**Picking one of the crystals that contain sulfur by its density**

We want to find, among 15 crystals that contain sulfur, one with a density of 5.3 g/cm³, give or take 0.2 g/cm³. I calculate the density with revPBE in GPAW for one candidate after the other.

We already know the mean atomic mass of all the candidates. They are listed here:

| candidate | structure | mean atomic mass (u) |
|---|---|---|
| Hf3AsPS3 | P-6 | 92.19 |
| Ge2Se3S | C2 | 69.04 |
| In2HgS4 | spinel | 79.78 |
| CdZnS2 | P-4m2 | 60.48 |
| Pb4TeSe2S | I4/mmm | 143.30 |
| MgGeSeS | R3m | 51.99 |
| ZnIn2S4 | spinel | 60.47 |
| CaBe2CS | P3m1 | 20.43 |
| Pb2SeS | P4/mmm | 131.36 |
| PbS | rock salt | 119.63 |
| MgPbSeS | R3m | 85.63 |
| HfS | wurtzite | 105.28 |
| MgSnSeS | R3m | 63.51 |
| BiHS | P4/nmm | 80.68 |
| ZrS | NiAs type | 61.64 |

In earlier results for crystals that contain sulfur, the ones with a higher mean atomic mass were mostly also the ones with a higher density, and that guided the order of the search.

1. Starting with Hf3AsPS3, the result was 7.5 g/cm³.
2. The value is too high, so the next choice was MgGeSeS, whose mean atomic mass is lower at 51.99 u. It came out at 4.1 g/cm³.
3. A linear estimate from the last two results points to a mean atomic mass of about 66.18 u. I took MgSnSeS, the nearest of those left with 63.51 u, and got 4.5 g/cm³.
4. From the two latest results, a straight line suggests a mean atomic mass of roughly 86.55 u. Among the remaining candidates, MgPbSeS is closest with 85.63 u. Its result was 5.8 g/cm³.
5. The linear estimate from the last two results is a mean atomic mass of about 77.12 u. The remaining candidate nearest to that is In2HgS4, at 79.78 u, and it gave 5.4 g/cm³.

Since that is close enough to 5.3 g/cm³, this crystal is the one the search was meant to find, and the search ends after five runs.